In this exercise, the bulk modulus of 14 crystals that contain cobalt is calculated candidate by candidate with SevenNet-0 in SevenNet, until one is found at 85.74 GPa within 4.00 GPa.

We begin from the values of mean nearest-neighbour distance found in earlier calculations, which are given for each candidate in the table.

| candidate | structure | mean nearest-neighbour distance (Å) |
|---|---|---|
| MnCo6Pt | P4/mmm | 2.513 |
| Co3Ru3WMo | P3m1 | 2.573 |
| CoGe | P2_13 | 2.358 |
| ZrCo2Si6 | I4/mmm | 2.370 |
| Fe2Co3Ni2Pt7 | P4mm | 2.631 |
| HfVCo2Si2 | Pmc2_1 | 2.375 |
| Na2CrCoO4 | P-3m1 | 2.131 |
| Co4Se5S3 | R3 | 2.341 |
| Co3PdIr | P2/m | 2.503 |
| MnFeCoPt | Pmmm | 2.577 |
| Hf3CoNiSi3 | Amm2 | 2.455 |
| CoCu | P2/m | 2.475 |
| MgCo2O3 | Imm2 | 1.985 |
| MgCo3O4 | Cm | 1.988 |

Since earlier results for crystals that contain cobalt show that a larger mean nearest-neighbour distance mostly accompanies a higher bulk modulus, we let the mean nearest-neighbour distance guide the choice.

1. For CoCu, the first candidate, the bulk modulus is found to be 164.03 GPa.
2. The value lies above the target, which points to a crystal with a smaller mean nearest-neighbour distance. For Na2CrCoO4, with 2.131 Å, the result is 83.59 GPa.

This meets the requirement, and the search is complete after two runs.